For Ti2NbWO8 (Immm), the strain along [100] under uniaxial stress is varied until the density equals 6.38 g/cm³ within 0.01 g/cm³. Each run uses LDA in VASP 6.6.1. Runs are possible only at the following settings: 0, +1.5, +3 and +4.5 %.

At +4.5 %, the first calculation yields 6.35 g/cm³. +3 % is chosen next because the value so far is too low and stretching a crystal usually lowers its density. It gives 6.38 g/cm³. This is within the tolerance of the target, and the search stops after two runs.